Runs in the unnamed plane-wave code with PBEsol are used to find the pressure at which the mean nearest-neighbour distance of Cu2Se (Pn-3m) comes to 2.21 Å, to within 0.01 Å. Calculations are limited to 0, 1.5, 3 and 4.5 GPa.

The search begins at 3 GPa, which gives 2.19 Å. 0 GPa is tried next because the value so far is too low and pressure usually brings the atoms closer together. The result is 2.23 Å. A straight line through the last two runs reaches the target at about 1.5 GPa. The nearest available setting, 1.5 GPa, gives 2.21 Å. This lies close enough to the target of 2.21 Å, and the search stops after three runs.